The biaxial strain in the (0001) plane at which the volume per atom of WMoTeS3 (P3m1) reaches 18.53 Å³, within 0.09 Å³, is sought by calculations with PET-OMat-S+D3(BJ) in UPET 0.3.1. Calculations are available for -3, -1.5, 0, +1.5 and +3 % only.

A first run at 0 % gives 19.00 Å³. It is known that stretching a crystal usually gives it more volume. As the current value is too high, -3 % is run next and gives 18.12 Å³. Linear estimation from the last two results gives about -1.6 %. At -1.5 %, the nearest setting available, 18.57 Å³ is obtained. This result lies within the tolerance, so no further runs are made.